AlN (wurtzite): search over biaxial strain in the (0001) plane for a target minimum optical phonon frequency

Task: find the biaxial strain in the (0001) plane at which the minimum optical phonon frequency of AlN (wurtzite) reached 248 cm⁻¹, within 1 cm⁻¹. Calculations were run with PBEsol in the unnamed plane-wave code. Only the settings 0, +1.2, +2.4 and +3.6 % were available for runs.

Started at 0 %. Result: 235 cm⁻¹. The first run had used a setting at one end of the range, and its result was too low. Only settings on one side were left, so +1.2 % came next. It gave 240 cm⁻¹. A linear estimate placed the target at about +3.1 %. The run was made at +3.6 % instead, as the nearest possible setting, and gave 248 cm⁻¹. That met the target within the tolerance. The search was closed after three runs.